### Tuning the volume per atom of NaNbO3 (R3m) by biaxial strain in the (0001) plane

The aim is to find the biaxial strain in the (0001) plane that gives NaNbO3 (R3m) a volume per atom of 12.86 Å³, to within 0.02 Å³. Runs with PBE in ABINIT settle the question. Runs are available only at the following settings: -1.5, -0.75, 0, +0.75 and +1.5 %.

The first calculation is done at 0 % and comes out at 12.76 Å³. So far the result is too low. It is known that stretching a crystal usually gives it more volume, which points the search toward +1.5 %. That run gives 12.99 Å³.

A linear estimate from the last two runs points to about +0.65 %. The run is made at +0.75 %, the nearest available setting, and yields 12.87 Å³. That is within the tolerance, so the search ends here.